Using PBEsol+D3 in GPAW, I searched for the biaxial strain in the (001) plane at which Ga2O3 (C2/m) has a band gap of 1.831 eV, with a tolerance of 0.030 eV. Before these calculations, the structures were relaxed using a different method, r2SCAN. For this part of the report, the only settings that could be modelled were 0, +1.2, +2.4 and +3.6 %.

The search began with a run at 0 %, giving 2.194 eV. The first run used the setting at one end of the available range, and the value it gave was too high. This meant that only the settings on one side of it were left to try, so the next run used +1.2 %, which gave 2.058 eV. A linear estimate based on the last two runs gives about +3.2 %. The nearest available setting is +3.6 %, and there the result is 1.636 eV. The last two runs, joined by a straight line, point to about +2.5 %. At +2.4 %, the closest setting to that, the value is 1.852 eV. The result is within the tolerance of the target, so the search finished after four runs.

All the calculations mentioned so far are collected in the table below, in chronological order.

| strain (%) | band gap (eV) |
|---|---|
| 0 | 2.194 |
| 1.2 | 2.058 |
| 3.6 | 1.636 |
| 2.4 | 1.852 |